Which strain along [111] under uniaxial stress gives MgAl2O4 (spinel) the wanted birefringence

The aim is the strain along [111] under uniaxial stress at which the birefringence of MgAl2O4 (spinel) comes to 0.014, within 0.001. The runs use r2SCAN in the unnamed code. Only the settings -1.2, 0, +1.2 and +2.4 % can be computed.

At 0 %, the first run yields 0.000. Below the target, and with one run the way to go is unclear. The run at +2.4 % gives 0.013. That result meets the target of 0.014 within the tolerance. The search stops after two runs.